The aim was to find the biaxial strain in the (100) plane at which the volume per atom of CoSbS (Pmn2_1) reached 15.828 Å³ within 0.030 Å³. This was determined from PBEsol calculations in VASP 6.6.1. The grid of settings comprised -3, -2, -1 and 0 % only.

A first calculation was made at 0 % and gave 16.437 Å³.

Because stretching a crystal usually gives it more volume, and the result up to that point was too high, -1 % was chosen next. It gave 16.235 Å³.

The straight line through the previous two runs crossed the target at about -3.0 %. At -3 %, the setting nearest to this, the value was 15.829 Å³.

The result met the target of 15.828 Å³ within the tolerance, so no further runs were made.